The target is a density of 9.75 g/cm³ for CuSn (NiAs type), with an accepted deviation of 0.20 g/cm³. The required share of Cu replaced by Au is found from a series of PBE calculations in GPAW. The available settings are limited to 0, 25, 50, 75 and 100 %, and no runs are possible at other values.

The search is started at 25 %, where 8.78 g/cm³ is found.

The value obtained so far lies below the target. To determine the direction in which to proceed, a run at 50 % is added, and 9.63 g/cm³ is obtained.

With this result inside the tolerance, the search is complete after two runs.